Searching among crystals of space group R3m for a target mean nearest-neighbour distance

The question is which of 13 crystals of space group R3m reaches a mean nearest-neighbour distance of 2.60 Å, to within 0.03 Å. Each candidate is calculated in turn using LAK in VASP. Below, the table lists the mean atomic mass of each candidate, which is already known.

```
candidate    mean atomic mass (u)
NaGeNO                      31.41
AlIn4Sb5                   109.51
Si4Ge7Sn3                   69.78
MgZnTe2                     86.22
AlCuTe2                     86.43
HfTaCN                      96.36
AlGa3In3Sb7                102.35
CdHg3S4                    105.30
GaInAs2                     83.60
Al4GeC2                     29.23
HfTiPb2O6                   73.68
SiGeSn2                     84.53
InAlN2                      42.45
```

The choice was guided by earlier results for crystals of space group R3m, among which those with a higher mean atomic mass mostly also have a larger mean nearest-neighbour distance.

We start with GaInAs2, which gives a mean nearest-neighbour distance of 2.55 Å. Since the value is too low, the next candidate is AlCuTe2, with a higher mean atomic mass of 86.43 u. Its result is 2.61 Å. The search stopped here, since this crystal gives the required value within the tolerance.